This section determines, by MACE-MPA-0+D3(BJ) calculations in MACE, the share of As replaced by Sb that brings the lattice parameter c of Al2GaAs2P (Cm) to 5.8792 Å with a tolerance of 0.0100 Å. The set of permitted settings is limited to 0, 25, 50, 75 and 100 %, and any run must use one of these.

Run one is made at 75 % and gives 5.8127 Å. This is below the target, and a single run does not show which way to move, so a second run is made at 25 %. It gives 5.6793 Å. A straight line through the last two runs reaches the target at about 100 %. The nearest available setting is 100 %, which gives 5.8743 Å. This is within tolerance of the target, so the search ends here.

A summary of the runs, in the order in which they were undertaken, is given in the following table.

```
share replaced (%)   c (Å)
75                  5.8127
25                  5.6793
100                 5.8743
```